# Which strain along [0001] under uniaxial stress gives the target volume per atom in LuScO3 (R3m)

At which strain along [0001] under uniaxial stress does the volume per atom of LuScO3 (R3m) reach 13.439 Å³, to within 0.020 Å³? Calculations with PET-OMat-S in UPET answer this. Calculations are limited to -1.5, 0, +1.5 and +3 %.

At 0 %, the first calculation gives 13.240 Å³.

So far the result is too low. It is known that stretching a crystal usually gives it more volume. The search therefore moves to +3 %, which gives 13.452 Å³.

That is within the tolerance, so the search ends here.

By interpolation, the setting for exactly 13.439 Å³ is about +2.82 %.